Out of 15 crystals of space group R3m, one is sought whose elastic constant C12 equals 34.11 GPa within 4.00 GPa. The elastic constant C12 is computed candidate by candidate with PBEsol in the unnamed code. Earlier calculations give the mean nearest-neighbour distance of each candidate. The values are listed below.

```
candidate,mean nearest-neighbour distance (Å)
CuAgSn,2.6648
In5SbAs3P,2.6256
Al4SbAs2P,2.4514
Ta2GaC,2.3208
Zn5Cd2Te6S,2.5990
ZrVWC2,2.1221
Al2AsP,2.3918
Rb4CdAsP,3.0089
Mg2Zn2TeSe3,2.5177
Al2GaIn2As5,2.4858
Ga4CdBi4S,2.6372
ZnGeN2,1.8729
TiSi8SnC10,1.9010
Al7Sb2As2P3,2.4419
TaMoN,2.1337
```

Earlier results for crystals of space group R3m show that the mean nearest-neighbour distance and the elastic constant C12 mostly move in opposite directions. This trend guides the choice of candidates.

The search starts with Al4SbAs2P, which gives 43.25 GPa.

Since the result is too high, a candidate with a larger mean nearest-neighbour distance is chosen. Al2GaIn2As5 has a mean nearest-neighbour distance of 2.4858 Å and gives 40.70 GPa.

The value exceeds the target, so the search moves to a larger mean nearest-neighbour distance. The next candidate, Mg2Zn2TeSe3, has 2.5177 Å. It yields 35.38 GPa.

It meets the target of 34.11 GPa within the tolerance. The search ends after three runs.